# Finding the biaxial strain in the (10-10) plane at which AlAs (wurtzite) reaches a wanted band gap

We look for the biaxial strain in the (10-10) plane at which AlAs (wurtzite) has a band gap of 1.594 eV (to within 0.030 eV), using PBEsol in VASP 6.6.1. Runs can be performed at 0, +1.2, +2.4 and +3.6 %, but not at any intermediate setting.

At +1.2 %, the first result is 1.493 eV.

The result falls short of the target, and with one point the direction is unclear. At 0 % we obtain 1.653 eV. No available setting meets the tolerance. The neighbours 0 % and +1.2 % bracket the target of 1.594 eV, and 0 % comes closest at 1.653 eV. Linear interpolation puts the target near +0.4 %.